At what share of Bi replaced by Sn is the lattice parameter c of SrMg2Bi2 (P-3m1) equal to 7.7254 Å, within 0.0040 Å? We settle this with PET-OMAD-S+D3(BJ) calculations in UPET 0.3.1. Only the settings 0, 8.33, 16.67 and 25 % can actually be computed here.

The first run, at 0 %, gives 7.7166 Å.

We started at the edge of the range and landed too low. From here the search can only go one way, so we try 16.67 %. This gives 7.7398 Å.

From a linear estimate, the target should lie near 6.3 %. The closest setting available is 8.33 %, giving 7.7265 Å.

This is within the tolerance, and no further runs are needed.